**Which pressure gives Os (hcp) the wanted lattice parameter a**

The target is a lattice parameter a of 2.7181 Å for Os (hcp), within 0.0006 Å, and the setting to find is the pressure. The runs used PBEsol in CP2K. The setup allows runs at 0, 1.5, 3, 4.5 and 6 GPa and at no other settings.

The first run, at 0 GPa, gives 2.7290 Å. The value so far is too high. Since pressure usually shortens the lattice parameters, the next run was 3 GPa, which gave 2.7226 Å.

From a straight line through the last two points, the target falls at about 5.1 GPa. At 4.5 GPa, the nearest setting, the result is 2.7195 Å. Right direction, too short a step. Going further, to 6 GPa, gives 2.7164 Å. The search ends without a setting inside the tolerance. 4.5 GPa and 6 GPa are neighbours, and 2.7181 Å falls between their results, yet both miss it. 4.5 GPa comes closest with 2.7195 Å. Interpolating linearly between the two gives about 5.2 GPa for 2.7181 Å.